Objective: one of 13 crystals of space group P3m1 with a minimum direct gap of 0.63 eV, to within 0.08 eV. Method: HSE03 in VASP, one candidate per run. Geometries were taken from a preceding PBEsol relaxation.

The candidates and their known mean atomic mass:

| candidate | mean atomic mass (u) |
|---|---|
| CdHgS2 | 94.3 |
| AlGaInSb3 | 96.1 |
| GaIn5As5P | 87.5 |
| GaIn2P3 | 65.4 |
| SiGe7 | 67.1 |
| Si5Ge | 35.5 |
| Zn4Se3S | 66.3 |
| AlGaBAs3 | 55.4 |
| ZnPbSeS | 95.9 |
| Zn2Cd2SeS3 | 66.3 |
| In3As2P | 87.5 |
| MgZnSe2 | 61.9 |
| ZnHgSe2 | 106.0 |

Previous results for crystals of space group P3m1 establish a tendency for the minimum direct gap to be smaller where the mean atomic mass is higher. The search makes use of this.

For ZnPbSeS, the first candidate, the calculated minimum direct gap is 1.90 eV. The next candidate, ZnHgSe2, has a higher mean atomic mass of 106.0 u, chosen because the last result was too high. Its result is 0.64 eV. This is the crystal that was sought, and the search ends.